# Crystals of space group P-3m1 with a chosen lattice parameter a

Among 9 crystals of space group P-3m1, one is wanted with a lattice parameter a of 3.17 Å, give or take 0.05 Å. The lattice parameter a comes from HISS calculations in the unnamed code, run for one candidate at a time. Each candidate's mean atomic mass is already available, as listed here.

```json
[
  {"candidate": "Ti3PO2", "mean atomic mass (u)": 34.4},
  {"candidate": "Ti3SbO2", "mean atomic mass (u)": 49.6},
  {"candidate": "Y3Sb2S", "mean atomic mass (u)": 90.4},
  {"candidate": "Ti3NO2", "mean atomic mass (u)": 31.6},
  {"candidate": "Gd2O3", "mean atomic mass (u)": 72.5},
  {"candidate": "Lu3Sb2S", "mean atomic mass (u)": 133.4},
  {"candidate": "Ti3AsO2", "mean atomic mass (u)": 41.8},
  {"candidate": "Sc3Sb2S", "mean atomic mass (u)": 68.4},
  {"candidate": "La3Sb2S", "mean atomic mass (u)": 115.4}
]
```

For crystals of space group P-3m1, earlier results point to a simple pattern: the mean atomic mass and the lattice parameter a tend to rise together. A higher mean atomic mass mostly means a larger lattice parameter a, and the choice follows from that.

1. Starting with Lu3Sb2S, the calculation gives 4.15 Å.
2. Since the result is above the target, a crystal with a lower mean atomic mass comes next. Gd2O3, at 72.5 u, gives 3.72 Å.
3. That is too high, so the next candidate has a lower mean atomic mass: Ti3AsO2, with 41.8 u. It gives 3.18 Å.

The result falls within the tolerance, so this crystal is the answer and no more candidates need checking.